Search over biaxial strain in the (10-10) plane for a target density in Ta3AlC2 (P6_3/mmc)

Which biaxial strain in the (10-10) plane gives Ta3AlC2 (P6_3/mmc) a density of 12.03 g/cm³, within 0.04 g/cm³? Runs with PET-OMat-S in UPET 0.3.1 are used to find it. Runs are available only at -2.4, -1.2, 0, +1.2 and +2.4 %.

Run one is at -2.4 % and gives 12.61 g/cm³.

So far the result is too high. Because stretching a crystal usually lowers its density, the search moved to -1.2 %. That run gave 12.42 g/cm³.

The last two runs, joined by a straight line, point to about +1.3 %. The next run is at +1.2 %, the nearest setting. It gives 12.05 g/cm³.

This meets the target. At +1.2 %, the value is 12.05 g/cm³.